The question is at which biaxial strain in the (001) plane the minimum direct gap of AlB2N3 (P-4m2) reaches 3.108 eV, within 0.008 eV. Calculations with LDA in GPAW answer it. All structures had first been relaxed with HSE06. Values can be obtained at 0, +0.5, +1 and +1.5 %, but not in between.

A first run is made at 0 %. The result is 3.272 eV.

Too high a result at the end of the range leaves only one direction open. The first run gave such a result. The next run therefore uses +0.5 %. It yields 3.228 eV.

A straight line through the last two points crosses the target at about +1.86 %. The run at +1.5 %, the nearest setting, gives 3.107 eV.

The result is close enough to the target. The search took three runs.

For reference, the runs are listed below in the order in which they were made.

```
strain (%),minimum direct gap (eV)
0,3.272
0.5,3.228
1.5,3.107
```